At which strain along [0001] under uniaxial stress does the band gap of Si3Ge3N8 (R3) attain 3.086 eV, within a tolerance of 0.001 eV? This question is addressed by PBEsol calculations in GPAW. The set of settings at which runs were possible comprises -3.6, -2.4, -1.2 and 0 % and no others.

An initial calculation at -2.4 % yields 3.050 eV. The first value is below the target, and a single point cannot show the trend. A run at -1.2 % therefore follows, giving 3.082 eV. The last step went in the right direction but not far enough, so the next run is made further on, at 0 %. It gives 3.085 eV. This value lies within the tolerance, and the search therefore ends after three runs.

For reference, the complete sequence of runs is given in the following table.

| strain (%) | band gap (eV) |
|---|---|
| -2.4 | 3.050 |
| -1.2 | 3.082 |
| 0 | 3.085 |